# Tuning the density of Y2ScInN4 (R3m) by varying the biaxial strain in the (0001) plane

For Y2ScInN4 (R3m), find the biaxial strain in the (0001) plane that gives a density of 6.607 g/cm³, within 0.030 g/cm³. Method PBEsol, program VASP 6.6.1. Runs are possible only at -4.5, -3, -1.5 and 0 %.

Start at 0 %, giving 6.252 g/cm³.

Stretching a crystal usually lowers its density. With the value too low, this points to -3 %, which gives 6.533 g/cm³.

Still short of the target. Continuing to -4.5 % gives 6.683 g/cm³.

No match. The target of 6.607 g/cm³ sits between the results for the adjacent settings -4.5 % and -3 %, both outside tolerance. -3 % is closest with 6.533 g/cm³. A straight line between the two results meets the target at roughly -3.7 %.